## Tuning the effective hole mass of Na2SrSnO4 (P-6m2) through the strain along [0001] under uniaxial stress

At which strain along [0001] under uniaxial stress does the effective hole mass of Na2SrSnO4 (P-6m2) reach 2.97 mₑ, within 0.01 mₑ? We answer this with calculations using PBE in GPAW 26.7.0. Settings in between cannot be run. The allowed settings are -1.6, -0.8, 0, +0.8 and +1.6 %.

The first setting tried is 0 %. It yields 2.91 mₑ. The value is too low. To find the direction, we try +1.6 %. This gives 2.84 mₑ. Draw a straight line through the last two results. It meets the target near -1.37 %. The closest setting we can use is -1.6 %, which gives 2.98 mₑ. The result agrees with 2.97 mₑ within the tolerance. The search ends after three runs.

The table below lists all runs described above, in the order in which they were made.

```json
[
  {"strain (%)": 0, "hole mass (mₑ)": 2.91},
  {"strain (%)": 1.6, "hole mass (mₑ)": 2.84},
  {"strain (%)": -1.6, "hole mass (mₑ)": 2.98}
]
```